# Search over share of Se replaced by S for a target lattice parameter b in Bi2Se3 (Pnma)

At which share of Se replaced by S does the lattice parameter b of Bi2Se3 (Pnma) come to 4.034 Å, within 0.010 Å? The question was answered with PBEsol calculations carried out in the unnamed code. Runs are available at 0, 33.3, 66.7, 83.3 and 100 % and at no other settings, which means the setting in question can only be one of these.

At 83.3 %, the first value obtained is 3.986 Å. The result falls short of the target, and a second point is needed to tell which way to move. At 66.7 %, the value is 4.008 Å. From a straight line through the last two runs, the target should be reached at about 47 %. The next run is therefore made at 33.3 %, the nearest setting available, and gives 4.058 Å. The search ended without a setting inside the tolerance. Between the neighbouring settings 33.3 % and 66.7 %, the results bracket 4.034 Å, yet both miss it by too much. The closest is 33.3 % with 4.058 Å, while linear interpolation places the target near 49 %.